Calculations with PET-OMat-S in UPET 0.3.1 were used to find the biaxial strain in the (11-20) plane that brings the in-plane stress of GaInAsN (R3m) to -2.16 GPa within 0.20 GPa. Within this data set, the setting takes the values -2, -1, +1 and +2 % only.

A first run was made at +1 %. It gives 0.78 GPa.

The value obtained so far is too high, and more stretching needs more tensile stress. The search therefore moved to -2 %, where the result is -2.06 GPa.

With this result inside the tolerance, the search is complete. It required two runs.